## A survey of point defects in crystals that contain niobium in search of a wanted defect formation energy

The question here is which of 15 point defects in crystals that contain niobium has a defect formation energy of 3.76 eV, within 0.20 eV. The defect formation energy is calculated with PET-MAD-S 1.6 in UPET 0.3.1, one candidate at a time. The table below lists the maximum shift of a host atom of each candidate, taken from earlier calculations.

<table>
<tr><th>candidate</th><th>crystal structure</th><th>defect</th><th>max. shift of a host atom (Å)</th></tr>
<tr><td>Ta5NbC3N3</td><td>Imm2</td><td>C-on-N antisite (next to 5 Ta), cell of 36 atoms</td><td>0.03</td></tr>
<tr><td>Nb2Mo2Si5Ge3</td><td>Amm2</td><td>Si vacancy (next to 1 Ge, 3 Mo, 2 Nb and 4 Si), cell of 35 atoms</td><td>0.11</td></tr>
<tr><td>NbSiC2</td><td>P6_3mc</td><td>C vacancy (next to 1 Nb and 3 Si), cell of 31 atoms</td><td>0.33</td></tr>
<tr><td>Hf3NbN4</td><td>Pm-3m</td><td>N vacancy (next to 4 Hf and 2 Nb), cell of 31 atoms</td><td>0.08</td></tr>
<tr><td>Nb3Si</td><td>Pm-3n</td><td>Si vacancy, cell of 31 atoms</td><td>0.03</td></tr>
<tr><td>NbWS4</td><td>–</td><td>Nb vacancy, sheet, cell of 35 atoms</td><td>0.12</td></tr>
<tr><td>NbAlRu2</td><td>Heusler</td><td>Nb-on-Ru antisite, cell of 32 atoms</td><td>0.03</td></tr>
<tr><td>Zr3NbC4</td><td>R-3m</td><td>Zr-on-Nb antisite, cell of 32 atoms</td><td>0.04</td></tr>
<tr><td>Nb8CN7</td><td>P-3m1</td><td>N vacancy (site 2 of 3), cell of 31 atoms</td><td>0.04</td></tr>
<tr><td>Nb</td><td>bcc</td><td>Nb interstitial, cell of 33 atoms</td><td>1.19</td></tr>
<tr><td>ScNbSi2</td><td>Pmc2_1</td><td>Si interstitial, cell of 33 atoms</td><td>0.35</td></tr>
<tr><td>Ta2NbN3</td><td>Pmc2_1</td><td>B interstitial, cell of 25 atoms</td><td>0.23</td></tr>
<tr><td>ZrNbO4</td><td>P-4m2</td><td>Nb-on-Zr antisite, cell of 24 atoms</td><td>0.19</td></tr>
<tr><td>TaNbCN</td><td>P3m1</td><td>N-on-C antisite, cell of 36 atoms</td><td>0.03</td></tr>
<tr><td>NbWMo</td><td>P3m1</td><td>W vacancy, cell of 26 atoms</td><td>0.16</td></tr>
</table>

For point defects in crystals that contain niobium, a larger maximum shift of a host atom mostly goes with a higher defect formation energy, as earlier results show. We use this to choose among the candidates.

1. For the Si vacancy in Nb3Si, the first candidate, the result is 2.65 eV.
2. The result is too low. Following the rule of thumb, we pick the Nb-on-Zr antisite in ZrNbO4, which has a larger maximum shift of a host atom of 0.19 Å, and obtain 3.43 eV.
3. The last two results, taken along a straight line, point to a maximum shift of a host atom of about 0.26 Å. Among those left, the B interstitial in Ta2NbN3 with 0.23 Å is nearest, and it gives 3.34 eV.
4. With the B interstitial in Ta2NbN3 the result moved away from the target, so the maximum shift of a host atom does not account for everything. Since the result is too low, we move to the C vacancy in NbSiC2, whose maximum shift of a host atom of 0.33 Å is larger. Its result is 2.38 eV.
5. Against expectation, the C vacancy in NbSiC2 moved away from the target, a reminder that the maximum shift of a host atom is only a rough guide. Since the result is too low, we move to the Si interstitial in ScNbSi2, whose maximum shift of a host atom of 0.35 Å is larger. Its result is 3.86 eV.

It matches the target of 3.76 eV, and the search stops with this crystal.